### The volume per atom of SnO2 (rutile) as a function of the strain along [100] under uniaxial stress

Using LAMMPS 22 Jul 2025 with rigid-ion Morse, we search for the strain along [100] under uniaxial stress at which the volume per atom of SnO2 (rutile) comes to 11.91 Å³ within 0.01 Å³. The choice is restricted to the settings -1.5, -0.75, 0, +0.75 and +1.5 %, since runs are possible at these values only.

At +1.5 %, the starting point, the result is 12.02 Å³. So far the value is too high. Since stretching a crystal usually gives it more volume, the next run moves to the side that this points to, with 0 %, and gives 11.97 Å³. A linear estimate from the last two results puts the target near −1.80 %. We therefore run at −1.5 %, the closest available setting, and obtain 11.91 Å³. This meets the tolerance, and the search ends here, having taken three runs in total.

All runs mentioned above appear in the table below, arranged in the order in which they were performed.

| strain (%) | volume per atom (Å³) |
|---|---|
| 1.5 | 12.02 |
| 0 | 11.97 |
| −1.5 | 11.91 |